Suppose we want the bulk modulus of Si (diamond) to be 80 GPa, give or take 1 GPa. What share of Si replaced by Ge is needed? Calculations with LDA, using CP2K, will tell us. Runs are possible at 0, 25, 50, 75 and 100 %, and at no other settings in between or beyond these.

Starting at 50 %, we obtain 86 GPa.
That is too high, and a single run cannot tell us which way to go, so we make a second run at 75 %. It gives 79 GPa.
That is close enough to the target of 80 GPa, and we can stop.
Interpolating between the runs we have made, exactly 80 GPa corresponds to about 71.4 %.